We look for the share of B replaced by Sn that brings the lattice parameter c of BP (wurtzite) to 5.3060 Å within 0.0070 Å, using r2SCAN in VASP 6.6.1. Runs are possible at 0, 2.78, 4.17 and 6.25 %, and at no other setting.

The search begins at 4.17 %, which gives 5.3381 Å. The result lies above the target. To find the direction, we run at 2.78 %, which yields 5.3243 Å. The last two runs, joined by a straight line, reach the target near 0.9 %. The run at 0 %, the nearest setting, returns 5.2900 Å. The target 5.3060 Å lies between the results for 0 % and 2.78 %, which are neighbouring settings, but neither result falls within the tolerance. The closest is 0 %, with 5.2900 Å. A straight line between the two results reaches the target at about 1.3 %.